Finding the right biaxial strain in the (001) plane for a chosen strain normal to the plane in La3Ni4Si4 (Immm)

We look for the biaxial strain in the (001) plane that gives La3Ni4Si4 (Immm) a strain normal to the plane of -1.0 %, within 0.1 %. Each run is a PBEsol calculation in VASP. Runs were possible at a fixed set of settings only. These were -1, -0.5, +0.5 and +1 %.

We start at -0.5 %. The result is 0.5 %. The search tries +1 % next and gets -1.0 %. The reason for this choice is simple. The value was too high, and a crystal that is stretched in a plane usually gets thinner across it. The value is within the tolerance. No further runs are needed.